To find a crystal among 9 crystals of space group Pnma with a volume per atom of 10.7 Å³, within 0.7 Å³, the candidates were calculated one by one with PBEsol, using Quantum ESPRESSO.

The following table lists the known mean atomic mass of each candidate.

| candidate | mean atomic mass (u) |
|---|---|
| PbCl2 | 92.7 |
| Ti2O3 | 28.7 |
| Fe3C | 44.9 |
| TiSe | 63.4 |
| Cs2Te | 131.1 |
| ZrPtSi | 104.8 |
| VAlO3 | 25.2 |
| InSe | 96.9 |
| MgCuP | 39.6 |

In selecting candidates, I relied on the trend found earlier for crystals of space group Pnma: those with a higher mean atomic mass mostly showed a larger volume per atom.

For the first candidate, VAlO3, the calculation gave a volume per atom of 8.8 Å³.

The value fell short of the target, and Ti2O3, whose mean atomic mass of 28.7 u was higher, was calculated next. It gave 8.9 Å³.

The result was too low. A candidate with a higher mean atomic mass was therefore chosen, MgCuP at 39.6 u, and it gave 14.5 Å³.

The closest value obtained was 8.9 Å³, for Ti2O3. The results up to that point, read together with the rule used to choose candidates, indicated that the wanted crystal would have a mean atomic mass between 28.7 u and 39.6 u. Because no remaining candidate had a mean atomic mass within that range, the search was concluded after three runs without a match.